## Selecting from crystals of two elements by mean nearest-neighbour distance

This entry records a search among 13 crystals of two elements for one with a mean nearest-neighbour distance of 2.686 Å, within 0.030 Å. Candidates are calculated one after another with r2SCAN+SOC, using VASP. The mean atomic mass of each candidate is already known and is listed below.

| candidate | structure | mean atomic mass (u) |
|---|---|---|
| InP | zinc blende | 72.90 |
| TiO2 | fluorite | 26.62 |
| Mg2Pb | antifluorite | 85.27 |
| GaP | zinc blende | 50.35 |
| Ni3Sn4 | C2/m | 92.99 |
| Au3Pt | Cu3Au type | 196.50 |
| SnS | rock salt | 75.38 |
| HgSe | zinc blende | 139.78 |
| Si3As4 | P-43m | 54.85 |
| Li2Se | antifluorite | 30.95 |
| ScF3 | ReO3 type | 25.49 |
| MgSn | R-3m | 71.51 |
| AlIr | CsCl type | 109.60 |

Candidates are picked using a trend seen in earlier results for crystals of two elements, where a higher mean atomic mass mostly goes with a larger mean nearest-neighbour distance.

The first candidate is Li2Se, with a mean nearest-neighbour distance of 2.593 Å.

As the result is too low, the search moves to a higher mean atomic mass, choosing Si3As4 (54.85 u). This gives 2.398 Å.

For Si3As4 the result moves away from the target, which shows that the mean atomic mass does not decide everything. As the result is too low, the search moves to a higher mean atomic mass, choosing Ni3Sn4 (92.99 u). This gives 2.580 Å.

The last two results, joined by a straight line, reach the target at a mean atomic mass of approximately 115.20 u. The next candidate is therefore AlIr (109.60 u), giving 2.594 Å.

The value is below the target. The next candidate has a higher mean atomic mass: HgSe, at 139.78 u, which gives 2.676 Å.

The search is complete after five runs, as this is the crystal sought.